## Finding the biaxial strain in its plane at which BiSbSe3 (single layer) reaches a chosen maximum zone-centre phonon frequency without LO shift

Using UPET with PET-MAD-S 1.6, several runs were made to find the biaxial strain in its plane at which BiSbSe3 (single layer) has a maximum zone-centre phonon frequency without LO shift of 201 cm⁻¹, allowing a difference of 1 cm⁻¹. Calculations can only be carried out at the following settings: -2, -1, 0, +1 and +2 %.

At -2 %, the first calculation gives 210 cm⁻¹.

Since the first result was too high and it came from the setting at the very end of the range, the search had to move in the only direction left. This led to 0 %, which gave 201 cm⁻¹. This result is close enough to the target of 201 cm⁻¹, and the search stops after two runs.